It is asked which of 8 crystals of space group Cm that contain phosphorus has a band gap of 1.319 eV, within 0.050 eV. The band gap is calculated with WC in SIESTA for one candidate at a time. All calculations were performed on structures that had been relaxed with r2SCAN beforehand.

For all candidates the mean atomic mass is known in advance. The values are given in the following table.

```
candidate      mean atomic mass (u)
AlGaIn2P4                      56.3
Al2Ga3InP6                     47.0
Al3GaIn2As3P3                  58.2
AlGa2P3                        43.2
TaNbAsP                        94.9
In3SbAsP                       95.4
AlGa2InP4                      50.6
TaNb3P4                        72.9
```

The selection makes use of the observation, from earlier results for crystals of space group Cm that contain phosphorus, that a higher mean atomic mass is mostly accompanied by a smaller band gap. The search begins with TaNb3P4, and its band gap is found to be 0.000 eV. This result is too low, so a crystal with a lower mean atomic mass is taken next: AlGa2P3, with a mean atomic mass of 43.2 u. It gives 1.405 eV. A linear estimate from the last two results puts the target at a mean atomic mass of about 45.0 u. The closest remaining candidate is Al2Ga3InP6 (47.0 u), for which 1.302 eV is obtained. Since this value lies within the tolerance, the crystal is identified as the one that was sought, three runs having been made in all.